## Finding the biaxial strain in the (0001) plane that gives Ba2LaTaO6 (R-3) a set band gap

PBE calculations in SIESTA are used to find the biaxial strain in the (0001) plane at which Ba2LaTaO6 (R-3) has a band gap of 3.37 eV, to within 0.02 eV. The available settings are 0, +1, +2 and +3 %, and no runs can be made at other values.

First run at 0 %: 3.59 eV. With the first run at one end of the range and its value too high, there is only one direction left to search. +2 % comes next and yields 3.36 eV. This meets the target within the tolerance, and no further runs are needed. An interpolation between runs gives about +1.91 % for exactly 3.37 eV.